To find which of 8 films with (010) faces has an ionisation energy of 5.344 eV within 0.030 eV, we run LDA calculations in GPAW 26.7.0, one candidate at a time. We used crystal structures relaxed earlier with HSE06.

The band gap of every candidate is already known from earlier calculations. The table below collects these values.

| candidate | crystal structure | film | band gap (eV) |
|---|---|---|---|
| InAlN2(010) | Pna2_1 | 10.0 Å | 1.3 |
| AlGa2As2P(010) | Imm2 | 11.9 Å | 0.9 |
| BaMgF4(010) | Cmc2_1 | 21.9 Å | 6.4 |
| CaAl2O4(010) | P2_1/m | 9.4 Å | 4.0 |
| Ba2SrS3(010) | Immm | 9.3 Å | 2.0 |
| Sc2TeS2(010) | Immm | 7.6 Å | 1.1 |
| SrAgBiSe3(010) | P2_1/m | 6.3 Å | 0.9 |
| Ag2SnTe2Se(010) | Cmc2_1 | 20.1 Å | 0.2 |

The choice is guided by earlier results for films with (010) faces: those whose band gap is larger mostly have an ionisation energy that is higher.

Our first calculation, for Ag2SnTe2Se(010), yields 5.102 eV. The value falls short, so we move to AlGa2As2P(010), with a larger band gap of 0.9 eV, and obtain 5.346 eV. The result of 5.346 eV for AlGa2As2P(010) is close enough to 5.344 eV, so we stop here after two runs.